Our goal was a lattice parameter a of 4.585 Å, within 0.010 Å, for Na6CS (Pmmm). The question was which pressure gave this, and we found out by calculation with PET-MAD-S 1.6 in UPET. We could only run calculations at 0, 1.5, 3 and 4.5 GPa, so we limited the search to these settings.

As a starting point we chose 0 GPa. The result was 4.823 Å.

We were too high at this stage. Since pressure usually shortens the lattice parameters, we moved to 3 GPa, on the side that should correct this. That run gave 4.642 Å.

Using a linear estimate from the last two runs, we expected the target at about 3.9 GPa. The run at 4.5 GPa, the nearest available setting, gave 4.579 Å.

This was within the tolerance, so the search stopped here.